We want the biaxial strain in the (001) plane at which the strain normal to the plane of In2Si2O7 (C2/m) reaches -2.1 %, within 0.2 %. PBEsol calculations in VASP answer this. We restrict the search to the settings we can compute, which are -2, -1, +1 and +2 %.

The first run, at -1 %, gives 1.1 %. Physics points the way here: a crystal that is stretched in a plane usually gets thinner across it. With the value too high, we pick +1 %. The result is -1.1 %. A straight line through the last two runs reaches the target at about +1.9 %. The nearest available setting is +2 %. It gives -2.2 %. This is close enough. We end the search here.

Each run from the steps above has one row in the table. The rows follow the order of the runs.

\begin{tabular}{lr}
\hline
strain (\%) & normal strain (\%) \\
\hline
-1 & 1.1 \\
1 & -1.1 \\
2 & -2.2 \\
\hline
\end{tabular}